I searched for the biaxial strain in the (11-20) plane at which the strain normal to the plane of TiAl (WC type) comes to 2.288 %, with a tolerance of 0.200 %, running r2SCAN in VASP 6.6.1. My runs are limited to -1.6, -0.8, +0.8 and +1.6 %, with nothing in between.

I started at +0.8 % and got -0.997 %. The current value is too low. I went to -1.6 % because a crystal that is stretched in a plane usually gets thinner across it, and that run returned 2.388 %. That falls inside the tolerance, and the search took two runs in total.